Exercise: matching a longitudinal speed of sound within a set of crystals that contain tantalum

Using UPET 0.3.1 and PET-OMat-S, the longitudinal speed of sound of 13 crystals that contain tantalum is calculated candidate by candidate until one reaches 4.5 km/s within 0.1 km/s.

Before starting, we collect the volume per atom of each candidate from earlier calculations in a table.

```
candidate	structure	volume per atom (Å³)
HfTaNbN3	P2_1/m	11.241
Ta8Ni3Pt	P422	16.179
TaMoC2	P4/mmm	10.838
Ta5Nb3C2N2	Pm	13.881
Ta2Pt	I4/mcm	17.736
TaNiSi2	Pmn2_1	13.404
Y4TaN5	I4	13.778
TaSe4	P4/mcc	22.847
TaFeO4	P2_1/c	11.521
Hf2Ta3N5	R-3m	11.114
TaVCo2	P4/mmm	13.074
TaSbO5	Pmc2_1	14.145
Ta3NbV2N6	P-6	10.906
```

For crystals that contain tantalum, a larger volume per atom mostly goes with a lower longitudinal speed of sound, as earlier results show. We use this to choose.

For TaNiSi2, the first candidate, the result is 5.2 km/s. Too high, then. Next is Ta8Ni3Pt, whose volume per atom of 16.179 Å³ is larger, and it yields 4.5 km/s. That result matches the target of 4.5 km/s, and the search stops after two runs.